**Al2NiCu (P4/mmm): adjusting the biaxial strain in the (001) plane to obtain a set mean nearest-neighbour distance**

This search looked for the biaxial strain in the (001) plane that gave Al2NiCu (P4/mmm) a mean nearest-neighbour distance of 2.5212 Å, within 0.0020 Å. The mean nearest-neighbour distance was calculated with PET-OMAD-S, using UPET. Runs were possible only at the settings 0, +1.5, +3 and +4.5 %, so the calculations were limited to these values.

A first run was made at 0 %. It gave 2.4990 Å.

At this point the value was too low. From physics, stretching a crystal usually moves its atoms apart. Following this, +1.5 % was run next and gave 2.5083 Å.

A straight line through the last two runs reached the target at about +3.6 %. The nearest available setting was +3 %, which gave 2.5211 Å.

Since this lay within the tolerance, no further runs were needed, and three runs had been made in total.

The table below gives every run that was made, in the order in which it was done.

| strain (%) | mean nearest-neighbour distance (Å) |
|---|---|
| 0 | 2.4990 |
| 1.5 | 2.5083 |
| 3 | 2.5211 |